**MgSnO3 (R-3): finding the thickness of a film with (0001) faces for a given mean nearest-neighbour distance**

The mean nearest-neighbour distance of MgSnO3 (R-3) is to be brought to 2.01 Å, within 0.01 Å, by choosing the thickness of a film with (0001) faces. Each run is a PBE calculation in VASP 6.6.1. The runs are restricted to 4.8, 9.5, 14.3 and 19 Å, and no other settings are available.

The first run, at 4.8 Å, gives 1.95 Å. Since the first run was already at an end of the range and came out too low, all remaining settings lie on one side. 9.5 Å is next and gives 2.01 Å. That is close enough to the target, so we stop here.